For TiVMoN3 (P3m1), the pressure is sought at which the mean nearest-neighbour distance equals 2.0913 Å, with a tolerance of 0.0007 Å. The values are obtained from calculations with PET-OMat-S in UPET. Only the settings 0, 2, 4 and 6 GPa are accessible to calculation.

The starting point is 0 GPa, which gives 2.0962 Å.
It is known that pressure usually brings the atoms closer together. As the value at this stage is too high, the search proceeds to 4 GPa, which gives 2.0868 Å.
Drawing a straight line through the two most recent runs gives an estimate of about 2.1 GPa. Of the available settings, 2 GPa lies nearest, and the run there gives 2.0914 Å.
The value falls within the accepted tolerance, which brings the search to an end after three runs.

The complete set of runs is given in the table below, in chronological order.

```
pressure (GPa)  mean nearest-neighbour distance (Å)
0                                            2.0962
4                                            2.0868
2                                            2.0914
```